Which of 9 crystals of space group Pmm2 has a formation energy of −0.80 eV/atom, within 0.10 eV/atom? Candidates are calculated one at a time, using PBEsol in CP2K. The table lists the mean nearest-neighbour distance for each candidate. The values come from earlier calculations.

```
candidate  mean nearest-neighbour distance (Å)
CuRu3                                   2.5814
TiNbSi2                                 2.5911
BaSn2PbO6                               2.1995
Sr2ZrTiO6                               2.0890
TiNi3Ru3W                               2.5890
Ba2ZrTiO6                               2.1465
ScAlN2                                  2.0951
Ca2ZrTiO6                               2.0054
TaWC2                                   2.2022
```

Among crystals of space group Pmm2, a larger mean nearest-neighbour distance mostly goes with a higher formation energy. Earlier results show this. The choice of candidate follows it.

Candidate one is Ba2ZrTiO6. Result: −3.30 eV/atom. The result falls short of the target. So the search moves to a larger mean nearest-neighbour distance, picking CuRu3 (2.5814 Å). The result is 0.24 eV/atom. Too high. TaWC2, with a smaller mean nearest-neighbour distance of 2.2022 Å, comes next. It yields −0.29 eV/atom. The result exceeds the target. So the search moves to a smaller mean nearest-neighbour distance, picking BaSn2PbO6 (2.1995 Å). The result is −1.77 eV/atom. The search is complete, with four runs made in total. It did not find the wanted crystal. Its mean nearest-neighbour distance should be between 2.1995 Å and 2.2022 Å, judging by the results and the search rule. The untried candidates all lie outside that range. TaWC2's result of −0.29 eV/atom was the closest.